The question is which of 8 point defects in crystals that contain tungsten has a substitution energy of 2.52 eV, within 0.10 eV. I answer it by calculating the candidates one after another with LDA in VASP 6.6.1. For each candidate, the change in volume per atom from earlier calculations is listed below.

| candidate | crystal structure | defect | change in volume (%) |
|---|---|---|---|
| HfWN | P31m | B-doped, cell of 27 atoms | 1.14 |
| WMoO6 | P4mm | Nb-doped, cell of 32 atoms | 0.96 |
| WSe2 | P6_3/mmc | Sn-doped, cell of 24 atoms | 1.57 |
| WMoC2 | P-3m1 | O-doped, cell of 36 atoms | -0.17 |
| WS2 | P6_3/mmc | Cl-doped, +3% biaxial strain in the (0001) plane, cell of 24 atoms | -0.13 |
| ZrTiW2Si4 | Pmm2 | Bi-doped, cell of 32 atoms | 2.66 |
| CrWMo2N4 | P-3m1 | In-doped, cell of 32 atoms | 2.92 |
| Al10WMo | P312 | Zn-doped, cell of 36 atoms | -0.25 |

For point defects in crystals that contain tungsten, the substitution energy is mostly higher where the change in volume per atom is larger, according to earlier results. This guided my choice.

Starting with Sn-doped WSe2, I get 2.90 eV for the substitution energy. The value is above the target. I therefore chose Nb-doped WMoO6, with its smaller change in volume per atom of 0.96 %, and got 0.03 eV. A straight line through the last two results puts the target at a change in volume per atom of about 1.49 %. Of the remaining candidates, B-doped HfWN comes nearest (1.14 %), and it gives 2.55 eV. With this result, I have found the crystal I was looking for, after three runs.